Among 14 films that contain oxygen, we look for an ionisation energy of 6.038 eV, within 0.100 eV. One candidate at a time, r2SCAN+D3(BJ)-ATM calculations in the unnamed code give the ionisation energy.

Previous calculations supply the mean nearest-neighbour distance for all candidates. We list them here.

| candidate | crystal structure | film | mean nearest-neighbour distance (Å) |
|---|---|---|---|
| ScVO4(001) | I4_1/a | 5.3 Å | 1.77 |
| Cs2O(001) | Pnnm | 10.5 Å | 2.82 |
| TiZnO3(10-11) | R-3 | 16.7 Å | 1.88 |
| Bi2SeO6(110) | Ccce | 8.0 Å | 1.88 |
| Sr2ZnCu2S2O2(100) | I4/mmm | 7.9 Å | 2.23 |
| ThGeO4(001) | I4_1/a | 11.5 Å | 1.86 |
| ScIn2Cu3O6(010) | C2/m | 14.8 Å | 1.89 |
| Al2O3(100) | C2/m | 11.6 Å | 1.78 |
| KCaCO3F(11-20) | P-6m2 | 10.3 Å | 1.76 |
| KBrO3(11-20) | R3m | 11.8 Å | 1.88 |
| SrCaTi2O6(100) | – | 8 Å, O at the surface | 1.99 |
| CaSO4(100) | Cmcm | 10.5 Å | 1.62 |
| LaScO3(001) | Pnma | 11.3 Å | 2.12 |
| ZrO2(110) | P2_1/c | 3.6 Å | 1.98 |

We choose candidates using a trend from earlier results for films that contain oxygen: where the mean nearest-neighbour distance is larger, the ionisation energy is mostly lower. First comes CaSO4(100), with a result of 7.759 eV. Too high, so we pick ScIn2Cu3O6(010), with a larger mean nearest-neighbour distance of 1.89 Å, and get 4.273 eV. Fitting a straight line to the last two results gives about 1.75 Å for the mean nearest-neighbour distance. The closest candidate left is KCaCO3F(11-20) (1.76 Å), which yields 6.017 eV. This is the crystal we look for, and no further candidates are needed.